Among 11 crystals that contain aluminium, a crystal with an elastic constant C33 of 80 GPa, within 9 GPa, is sought. Calculations with WC in SIESTA are carried out for one candidate after another. The following table lists the candidates together with their formation energy, taken from earlier calculations.

| candidate | formation energy (eV/atom) |
|---|---|
| Ta2Al3Co (R-3m) | −0.40 |
| Al2GaInSe6 (R3) | −0.67 |
| AlSb (wurtzite) | −0.14 |
| Al2In (CdI2 type) | 0.14 |
| Al2S3 (R-3c) | −1.19 |
| Al2NiAg (R-3m) | −0.24 |
| Al2NiRu (P4/mmm) | −0.70 |
| Al2SbAs (R3m) | −0.28 |
| Al2AsP (R3m) | −0.53 |
| GaAlSb2 (P3m1) | −0.12 |
| ZnAlPSe (R3m) | −0.59 |

In the earlier results for crystals that contain aluminium, the elastic constant C33 was mostly lower for crystals whose formation energy is higher. This trend guided the order in which candidates were examined. Al2NiRu is calculated first. An elastic constant C33 of 340 GPa is obtained. With the result too high, Al2In is taken next, as its formation energy of 0.14 eV/atom is higher. It gives 79 GPa. The target 80 GPa is thereby met, so this crystal was taken as the one looked for.